This memo describes a search for the strain along [001] under uniaxial stress at which ScGa2In3N6 (C2/m) has a minimum direct gap of 2.51 eV, with a tolerance of 0.01 eV. The calculations use mBJ in VASP 6.6.1. All crystal structures had been relaxed with r2SCAN before the present calculations were made. Calculations are available only at the following settings: 0, +1, +2 and +3 %.

The starting point is 0 %. The result there is 2.58 eV. The opening run was placed at the end of the range and returned a value above the target. This leaves candidate settings on one side only. The run at +2 % follows and yields 2.40 eV. From a straight line through the previous two points, the target should be reached at roughly +0.8 %. The next run, at +1 %, gives 2.51 eV. The result is close enough to the target, and the search stops after three runs.

A summary of the runs, arranged in the order in which they were made, is given in the following table.

```
strain (%)  minimum direct gap (eV)
0                              2.58
2                              2.40
1                              2.51
```